The task is to find the biaxial strain in the (11-20) plane at which ScAl2InO6 (R3) has a strain normal to the plane of -0.6 %, within 0.1 %, using RPBE calculations in SIESTA. The calculations can only be run at a fixed set of settings: -2, -1, +1 and +2 %.

Starting at +2 %, the calculation gives -1.3 %. It is well established that a crystal that is stretched in a plane usually gets thinner across it. Given that the current value is too low, -1 % is the natural next choice, and it yields 0.6 %. A linear estimate puts the target at about +0.9 %. With +1 % as the closest available setting, the calculation returns -0.6 %. That is within the tolerance, so the search ends after three runs.